Calculations with PBEsol in the unnamed plane-wave code are used to locate the strain along [010] under uniaxial stress at which the volume per atom of Ga2S3 (Cc) reaches 21.21 Å³ to within 0.01 Å³. Runs are limited to -1.5, -1, -0.5 and 0 %, and no intermediate settings are available.

At 0 %, the starting point, the result is 21.34 Å³.
Physically, stretching a crystal usually gives it more volume. As the value so far is too high, the next run was made with -1 %, which yields 21.22 Å³.
With this, the target of 21.21 Å³ is met within the tolerance, and the search stops here.